Searching crystals that contain strontium for a target volume per atom

The aim is to find, among 9 crystals that contain strontium, one whose volume per atom is 28.633 Å³ within 0.700 Å³. Candidates are done one at a time, with r2SCAN in VASP 6.6.1.

Known beforehand is the mean atomic mass of every candidate:

| candidate | mean atomic mass (u) |
|---|---|
| SrPd2Sb2 (P4/nmm) | 108.80 |
| Sr3SeS2 (P-3m1) | 67.66 |
| KSrTaNbO6 (F-43m) | 49.66 |
| BaSrTi2O6 (Pmma) | 41.67 |
| Sr2NbWO6 (P4/m) | 54.80 |
| Sr2GaSbO6 (Fm-3m) | 46.27 |
| Ba3Sr3GaBiO2 (P-4m2) | 98.56 |
| Sr2MgN2 (I4/mmm) | 45.51 |
| SrLaInO4 (I4mm) | 57.91 |

Earlier results for crystals that contain strontium show that a higher mean atomic mass mostly goes with a larger volume per atom. This guides the choice among the candidates.

Sr2MgN2 goes first and gives 20.194 Å³.

Since this falls short of the target, the search moves to a higher mean atomic mass. Sr3SeS2 has 67.66 u and gives 28.717 Å³.

With 28.717 Å³, Sr3SeS2 meets the target of 28.633 Å³.